### CdSe (zinc blende): solving for the thickness of a film with (110) faces at a given electron affinity

Question: at which thickness of a film with (110) faces does the electron affinity of CdSe (zinc blende) reach 4.561 eV, within 0.020 eV? We answer it with calculations using PBEsol in VASP 6.6.1. The available settings are 6.5, 8.6, 10.8 and 12.9 Å. There are no runs at any other setting.

First run, at 6.5 Å: 4.143 eV. We started at one end of the settings and landed too low. So the search continues on the only side left, with 10.8 Å, giving 4.436 eV. Closer, but not there yet. Further in the same direction, at 12.9 Å, we get 4.552 eV. This lies within the tolerance of the target, and the search is done.